Suppose we need Zr3HfO8 (P4/mmm) with a volume per atom of 10.92 Å³, within 0.02 Å³. Which pressure achieves this? Calculations with SevenNet-0 in SevenNet will tell. Calculations are available only at the following settings: 0, 2.5, 5 and 7.5 GPa.

To start, we try 5 GPa, which gives 11.02 Å³. Recall that pressure lowers the volume per atom. The value so far being too high, the next run takes 7.5 GPa, and the result is 10.91 Å³. We have reached the target of 10.92 Å³ within the tolerance, so we stop. By interpolation, the setting for exactly 10.92 Å³ is about 7.27 GPa.